To find the biaxial strain in the (0001) plane that brings the density of NiPdO2 (R-3m) to 7.63 g/cm³ within 0.01 g/cm³, runs with r2SCAN+SOC in the unnamed plane-wave code are made at several settings. Runs could be performed at -1, -0.5, 0, +0.5 and +1 % and at no other settings.

To begin with, a run at 0 % gives 7.75 g/cm³. The value so far was too high. Since stretching a crystal usually lowers its density, the next run moved to +0.5 %, which gave 7.69 g/cm³. By a linear estimate from the last two runs, the target lies at about +1.00 %. At +1 %, the nearest setting available, the value is 7.63 g/cm³. The result falls within the tolerance, which concluded the search.